### Matching a wanted net spin moment per atom across crystals of space group I4/mmm that contain nickel

Using FLEUR MaX-R8.1 with PBE, the workflow calculates the net spin moment per atom of 13 crystals of space group I4/mmm that contain nickel one by one until it finds a value of 0.801 μB, within 0.060 μB. The table below lists the density of states near the Fermi level of each candidate, as known from earlier calculations.

```
candidate  DOS within 0.2 eV of the Fermi level (states/eV per atom)
InCo2Ni                                                        1.357
MnFe3Ni4                                                       0.931
Ni3Cu                                                          1.256
Co3Ni2Pt2                                                      1.278
Ni3Pd2                                                         1.560
FeNi2                                                          0.818
Fe2Ni                                                          0.808
Fe2Ni3                                                         1.002
TiAl2Ni                                                        1.035
FeNi3                                                          1.014
Fe2Ni5Ir                                                       0.859
Fe4Ni                                                          1.042
GdNi2Ge2                                                       0.741
```

The choice is guided by earlier results for crystals of space group I4/mmm that contain nickel, where the net spin moment per atom is mostly smaller when the density of states near the Fermi level is higher.

The first candidate is Fe2Ni3, whose net spin moment per atom comes out as 1.501 μB. This is too high, so the next candidate should have a higher density of states near the Fermi level. The choice is Co3Ni2Pt2, whose density of states near the Fermi level is 1.278 states/eV per atom, and it gives 1.031 μB. The linear estimate from the last two results is a density of states near the Fermi level of about 1.413 states/eV per atom. Among those left, InCo2Ni lies closest (1.357 states/eV per atom) and gives 0.813 μB. This crystal satisfies the target within the tolerance, which ends the search after three runs.